Using PBEsol in VASP 6.6.1, runs at several settings of the thickness of a film with (10-10) faces are made until the minimum direct gap of MgS (wurtzite) lies within 0.010 eV of 3.162 eV. Calculations are available only at 3.5, 7, 10.5 and 13.9 Å.

The first run, at 7 Å, gives 3.305 eV. Being above the target, this result alone does not show which way to move. A run at 13.9 Å gives 3.166 eV. This run is within the tolerance, and the search concludes after two runs.